# Looking through cadmium-doped crystals that contain sulfur for the right change in volume per atom

We had 11 cadmium-doped crystals that contain sulfur and wanted one with a change in volume per atom of 1.85 %, give or take 0.08 %. Each candidate took its own PET-OMat-S+D3(BJ) calculation in UPET 0.3.1, one after the other. Earlier calculations had already given us the distance to the site's neighbours of all the candidates. They are listed here.

```
candidate,crystal structure,defect,mean distance to neighbours (Å)
GaInSeS,R3m,"Cd-doped, cell of 28 atoms",2.630
Zn2Hg2SeS3,P3m1,"Cd-doped, cell of 48 atoms",2.583
SnS2,P6_3mc,"Cd-doped, cell of 54 atoms",2.661
In2SeS,P6_3mc,"Cd-doped, cell of 32 atoms",2.674
GaIn3Se2S2,P3m1,"Cd-doped, −3% biaxial strain in the (0001) plane, cell of 32 atoms",2.590
In4Se3S,P3m1,"Cd-doped, cell of 32 atoms",2.685
Al8Se5S3,P3m1,"Cd-doped, cell of 48 atoms",2.624
Zn6SeS5,P3m1,"Cd-doped, cell of 36 atoms",2.531
Zn3SeS2,P3m1,"Cd-doped, cell of 36 atoms",2.558
Ga2S3,Cc,"Cd-doped, cell of 30 atoms",2.513
Zn2In2S5,R3m,"Cd-doped, cell of 36 atoms",2.512
```

Among cadmium-doped crystals that contain sulfur, earlier results showed a larger distance to the site's neighbours mostly going with a smaller change in volume per atom, and that guided which candidate we picked.

First up was Cd-doped Zn3SeS2. Its change in volume per atom was 1.38 %.

Since the result was below the target, we moved to a smaller distance to the site's neighbours and took Cd-doped Ga2S3 (2.513 Å), which gave 1.80 %.

So this crystal was the one, and the search ended.